## Searching among crystals that contain gallium for a target Young's modulus

The question in this part is which of 13 crystals that contain gallium has a Young's modulus of 127.41 GPa, within 9.00 GPa, where the Young's modulus is calculated for one candidate at a time with MACE-MPA-0 in MACE 0.3.16.

Earlier calculations provide the mean nearest-neighbour distance of all the candidates, and these values are collected in the following table.

| candidate | structure | mean nearest-neighbour distance (Å) |
|---|---|---|
| KGa9Co2 | P6/mmm | 2.55 |
| GaSn11 | Cm | 3.02 |
| Ga3B3AsN5 | Cm | 1.65 |
| GaAl3As4 | P-43m | 2.48 |
| AlGa7Sb2P6 | Pm | 2.42 |
| AlGa5N6 | Cm | 1.94 |
| Ga6In2SbAsP6 | Cm | 2.43 |
| Ga2InBSb4 | P3m1 | 2.56 |
| Sc2AlGa3N6 | P31m | 1.96 |
| GaCuW2O8 | P2 | 1.92 |
| GaInBi2 | P3m1 | 2.82 |
| TiGaFeCo | F-43m | 2.52 |
| ZnGaCuIr | I-4m2 | 2.65 |

Previous results for crystals that contain gallium reveal a tendency for a larger mean nearest-neighbour distance to accompany a lower Young's modulus, and the candidates were chosen with this in mind.

The first calculation was done for AlGa5N6, and the result is 252.29 GPa. Because the last result is too high, ZnGaCuIr was taken next, as its mean nearest-neighbour distance of 2.65 Å is larger, and the calculation gives 136.22 GPa. That is within the tolerance, which identifies this crystal as the one being searched for.